**Y2ScAlO6 (R-3): strain along [0001] under uniaxial stress required for a specified transverse strain**

For Y2ScAlO6 (R-3), the strain along [0001] under uniaxial stress is varied until the transverse strain reaches 0.232 % within 0.020 %. All runs use PBEsol in VASP 6.6.1. The set of permitted settings is limited to -1.6, -0.8, +0.8 and +1.6 %.

The search starts at -0.8 %, where the result is 0.106 %.
The result is too low, and because a crystal that is stretched in one direction usually shrinks across it, the search moves to -1.6 %. This run gives 0.219 %.
That lies within the tolerance, which ends the search.